**Which of the crystals that contain palladium has the wanted maximum atomic spin moment**

The task is to find, among 11 crystals that contain palladium, a crystal with a maximum atomic spin moment of 3.30 μB, give or take 0.07 μB. We compute the candidates one by one with AM05 in VASP. Here is the volume per atom of each candidate, taken from earlier calculations.

```
candidate            volume per atom (Å³)
Mn2NiPd3Ge3 (Amm2)                 13.848
MnNiPdPt (Pmmm)                    13.158
CoPd (P4/mmm)                      12.621
MnNi2Pd3Ge3 (Amm2)                 13.693
CoPd (R-3m)                        12.674
FeCoNi5Pd (P4/mmm)                 11.069
CoPd (WC type)                     12.699
Mn2Pd5Pt (P4/mmm)                  14.237
FeCo3Ni3Pd (P4mm)                  11.028
CoPd (CsCl type)                   12.789
MnFe2PdPt2 (P4/mmm)                13.561
```

Among crystals that contain palladium, volume per atom and maximum atomic spin moment mostly rise together: a larger volume per atom tends to mean a larger maximum atomic spin moment. This guides our choice.

The search begins with FeCo3Ni3Pd. The result is 2.67 μB. Since the result is too low, the next candidate has a larger volume per atom: CoPd (P4/mmm), at 12.621 Å³, giving 1.87 μB. Against the rule of thumb, CoPd (P4/mmm) moves away from the target. The volume per atom is not all that matters. Since the result is too low, the next candidate has a larger volume per atom: Mn2Pd5Pt, at 14.237 Å³, giving 3.77 μB. The linear estimate is a volume per atom of about 13.837 Å³. The closest remaining candidate is Mn2NiPd3Ge3, at 13.848 Å³, which gives 3.29 μB. This crystal fits, and the search is done after four runs.